Searching among crystals that contain cadmium for a given shear modulus

Which of 11 crystals that contain cadmium has a shear modulus of 4 GPa, within 1 GPa? The shear modulus is calculated with PBE+D3(BJ) in CP2K, one candidate at a time.

The candidates and their volumes per atom, as obtained in earlier calculations:

| candidate | structure | volume per atom (Å³) |
|---|---|---|
| CdSnAs2 | R-3m | 22.84 |
| CdSnAs2 | P-4m2 | 28.64 |
| Cd2AsCl | R3m | 29.48 |
| CdSnAsP | R3m | 27.26 |
| CdGeCl6 | R3 | 25.20 |
| Cd2PCl | R3m | 27.87 |
| Cd3SeS2 | I-4m2 | 26.47 |
| CdSnAs2 | I-42d | 28.62 |
| CdSe | wurtzite | 29.03 |
| Cd2SbCl | R3m | 33.20 |
| CdSnBiP | R3m | 31.25 |

In earlier results for crystals that contain cadmium, volumes per atom and shear moduli mostly move in opposite directions: a larger volume per atom, a lower shear modulus. The selection follows this trend.

First run: Cd3SeS2, giving 15 GPa.

The value exceeds the target, so the next candidate has a larger volume per atom. CdSnBiP, at 31.25 Å³, gives 12 GPa.

The result is above the target. We move to a larger volume per atom and take Cd2SbCl (33.20 Å³), which gives 4 GPa.

This crystal is the one sought, and the search ends here.